The question is at which biaxial strain in the (001) plane the basal-plane product of resistivity and mean free path of V (bcc) reaches 3.531 ×10⁻¹⁶ Ω m², within 0.007 ×10⁻¹⁶ Ω m². Calculations with PBE in VASP are used to answer it. The accessible settings are limited to -1, -0.5, +0.5 and +1 %, and the answer is therefore confined to these values.

A first calculation was made at −0.5 %. It gave 3.470 ×10⁻¹⁶ Ω m².

The value falls short of the target, and one run alone does not indicate the direction. A second run at +1 % gave 3.583 ×10⁻¹⁶ Ω m².

A straight line through the last two runs reaches the target at about +0.31 %. The nearest available setting, +0.5 %, gave 3.533 ×10⁻¹⁶ Ω m².

The result agrees with the target of 3.531 ×10⁻¹⁶ Ω m² within the tolerance, so no further runs are needed. The search took three runs.